# Selection of crystals of three elements by formation energy

For 13 crystals of three elements, the formation energy is not yet known. The crystal that reaches -1.4570 eV/atom, within 0.0900 eV/atom, is located by calculating the candidates successively with PBE in Quantum ESPRESSO 7.5. As a guide, the table below gives the mean atomic mass, which is known for every candidate:

| candidate | mean atomic mass (u) |
|---|---|
| CuAgCl2 (P4/mmm) | 61 |
| ZnCdTe2 (P-4m2) | 108 |
| Si3SnO8 (Cmmm) | 28 |
| CsRbH2 (P4/mmm) | 55 |
| Zn2Al2O5 (P6_3/mmc) | 29 |
| MgPtO2 (R-3m) | 63 |
| AgAsSe2 (P4/mmm) | 85 |
| CdPbF4 (P4/mmm) | 66 |
| Tl6AgAu (R-3m) | 191 |
| GaInSb2 (F-43m) | 107 |
| NbSbTe8 (P422) | 124 |
| BeCd2O3 (Imm2) | 47 |
| Ga2InN3 (Cm) | 49 |

For crystals of three elements, previous results indicate that the formation energy is mostly higher where the mean atomic mass is higher. The choice of the next candidate is based on this trend.

CuAgCl2 is calculated first and gives -0.2890 eV/atom. As the result exceeds the target, the next candidate should have a lower mean atomic mass. Si3SnO8, with 28 u, gives -2.2433 eV/atom. On a linear estimate from the two most recent results, the target corresponds to a mean atomic mass near 41 u. The closest remaining candidate is BeCd2O3, at 47 u. Its result is -1.4359 eV/atom. This value agrees with the target of -1.4570 eV/atom within the tolerance, so this crystal is the one sought.